## Finding the biaxial strain in the (001) plane that gives CaMgZn4As4 (P2/m) a chosen density

For CaMgZn4As4 (P2/m), we searched for the biaxial strain in the (001) plane at which the density equals 5.308 g/cm³ to within 0.010 g/cm³, using PBEsol as implemented in the unnamed code. Runs could be performed only at -3.6, -2.4, -1.2 and 0 %.

A first run at −2.4 % gives 5.488 g/cm³. At this point the value is too high. It is known that stretching a crystal usually lowers its density. Following this, we chose 0 %, which gives 5.313 g/cm³. That result lies within the tolerance, so the search stops after two runs.